The question here is at which thickness of a film with (10-10) faces the band gap of AlN (wurtzite) reaches 2.696 eV, within 0.010 eV. Calculations with LDA in VASP 6.6.1 are used to answer it. Only the settings 5.4, 10.7, 16.1 and 21.4 Å were available for the runs.

With 21.4 Å as the first setting, the result is 2.808 eV. A value that is too high at an end of the range leaves just one direction to go. So the search moves to 10.7 Å. This run gives 2.698 eV. With this value inside the tolerance, the search is complete after two runs.